Goal: a mean nearest-neighbour distance of 2.506 Å for SiGeSn (P3m1), within 0.001 Å, by choice of strain along [11-20] under uniaxial stress. The runs are done with PBEsol in the unnamed code. The calculations can be set up for the following settings and no others: -3, -2, -1 and 0 %.

We start at 0 % and obtain 2.512 Å.

So far the result is too high. We know that stretching a crystal usually moves its atoms apart. This points to −1 % as the next setting, which gives 2.507 Å. This meets the target of 2.506 Å within the tolerance, and the search stops.